Adjusting the pressure to obtain the required density in MoTe2O9 (P-3m1)

The aim is to find the pressure at which the density of MoTe2O9 (P-3m1) reaches 4.75 g/cm³, to within 0.02 g/cm³. This is answered with PET-OMAD-S calculations in UPET 0.3.1. Calculations can be run only at the following settings: 0, 5, 10 and 15 GPa.

At 15 GPa, the starting point, the result is 5.13 g/cm³. The value so far is too high. Since pressure raises the density, the next setting lies on the side this indicates, and 5 GPa gives 4.89 g/cm³.

Fitting a straight line to the last two results puts the target at roughly -0.8 GPa. The closest setting that can be used is 0 GPa, and it gives 4.75 g/cm³. That lies within tolerance of the target of 4.75 g/cm³, and the search stops after three runs.